Target: a Young's modulus of 386.3 GPa ± 3.0 GPa, among 11 crystals that contain aluminium. Each Young's modulus is calculated individually with PET-OMat-S+D3(BJ) in UPET 0.3.1. The table lists the formation energy of each candidate, taken from earlier calculations.

<table>
<tr><th>candidate</th><th>structure</th><th>formation energy (eV/atom)</th></tr>
<tr><td>AlGa2In3Se3S3</td><td>Cm</td><td>-0.58</td></tr>
<tr><td>LiAl5S8</td><td>F-43m</td><td>-1.26</td></tr>
<tr><td>ZnAlInSe4</td><td>I-4</td><td>-0.68</td></tr>
<tr><td>Sc3Al2N5</td><td>Immm</td><td>-1.77</td></tr>
<tr><td>AlGaIn2P4</td><td>P-4m2</td><td>-0.33</td></tr>
<tr><td>Al3In3As5P</td><td>P3m1</td><td>-0.27</td></tr>
<tr><td>MgZn2Al3Sb3Te3</td><td>Cm</td><td>-0.27</td></tr>
<tr><td>Al4GaAs5</td><td>R3m</td><td>-0.39</td></tr>
<tr><td>AlGaInAs3</td><td>Pm</td><td>-0.27</td></tr>
<tr><td>Y3Al3InSbN8</td><td>Pm</td><td>-1.07</td></tr>
<tr><td>AlGaInSb3</td><td>Pm</td><td>-0.05</td></tr>
</table>

In earlier results for crystals that contain aluminium, the Young's modulus is mostly lower where the formation energy is higher. The search relies on this within these crystals.

1. We start with MgZn2Al3Sb3Te3. Its Young's modulus comes out as 60.2 GPa.
2. That is too low, so a crystal with a lower formation energy comes next: LiAl5S8, with a formation energy of -1.26 eV/atom. It gives 111.7 GPa.
3. Below the target, so the search turns to a lower formation energy. Sc3Al2N5, at -1.77 eV/atom, yields 387.4 GPa.

This is the crystal the search was looking for.